At which strain along [100] under uniaxial stress does the volume per atom of Hf2TiVN4 (P4mm) come to 10.461 Å³, within 0.009 Å³? We determine this with r2SCAN in VASP 6.6.1. Calculations are possible at -3.6, -2.4, -1.2 and 0 % and at no intermediate or further settings.

The first run, at 0 %, gives 10.524 Å³.

The value so far is too high. Since stretching a crystal usually gives it more volume, the next run moves to -1.2 %, which gives 10.463 Å³. This is close enough to the target of 10.461 Å³, which ends the search after two runs.